Finding the pressure for a target minimum direct gap in LaLuO3 (R-3c)

This search concerns LaLuO3 (R-3c) and its minimum direct gap. The target is 6.381 eV, with a tolerance of 0.008 eV. The setting to vary is the pressure, and the runs use HSE06@PBE in GPAW 26.7.0. The crystal structures had been relaxed beforehand with a different method, PBEsol. The only settings that can be computed are 0, 4, 8, 12 and 16 GPa.

The first setting tried is 0 GPa. The calculation gives 6.289 eV.

The first run was made at a setting at one end of the range, and its value was too low, so only settings on one side remain. The next run therefore uses 4 GPa, which gives 6.334 eV.

A straight line through the two latest runs suggests about 8.2 GPa. The run is made at 8 GPa, the closest available setting. It gives 6.384 eV.

The result falls inside the tolerance. The search is complete.

Here is the complete list of runs described above. They appear in the order in which they were carried out.

```
pressure (GPa),minimum direct gap (eV)
0,6.289
4,6.334
8,6.384
```